This section determines the thickness of a film with (110) faces at which GaAs (zinc blende) has a band gap of 1.17 eV, to within 0.03 eV, using SCAN calculations in GPAW. The geometry of each crystal comes from a prior relaxation with PBEsol. Only a fixed set of settings could be run, namely 4, 8, 12.1 and 16.1 Å.

At 4 Å, the first calculation yielded 1.76 eV.

At the extreme setting used first, the result came out too high. This left settings on one side only, and the following run, at 8 Å, gave 1.19 eV.

This falls within the tolerance, and the search was complete.